Choice of biaxial strain in the (0001) plane for a required in-plane stress in GaInTeSe (R3m)

Task: find the biaxial strain in the (0001) plane at which the in-plane stress of GaInTeSe (R3m) reaches -0.984 GPa, within 0.200 GPa. Calculations use PBE+D3(BJ) in GPAW 26.7.0. Runs are possible at -2.4, -1.2, +1.2 and +2.4 % only.

At +2.4 %, the first calculation gives 1.744 GPa. The last result was too high. The next step follows because more stretching needs more tensile stress. It is -1.2 %, which gives -1.029 GPa. This is within the tolerance. The search ends after two runs. Interpolated estimate for exactly -0.984 GPa: about -1.14 %.